## Finding the biaxial strain in the (001) plane at which HfNiGe (half-Heusler) reaches a target strain normal to the plane

To find the biaxial strain in the (001) plane that brings the strain normal to the plane of HfNiGe (half-Heusler) to -0.848 % (tolerance 0.200 %), we ran a series of MACE-MPA-0+D3(BJ) calculations in MACE. Within this study, runs can be made at -2, -1, +1 and +2 % and at no other setting.

Starting from -2 %, we obtain 1.982 %.

At this stage the result was too high. It is known that a crystal that is stretched in a plane usually gets thinner across it, so +1 % was chosen next, giving -0.882 %. Since this result is within the tolerance, no further runs were needed. In total, the search took two runs.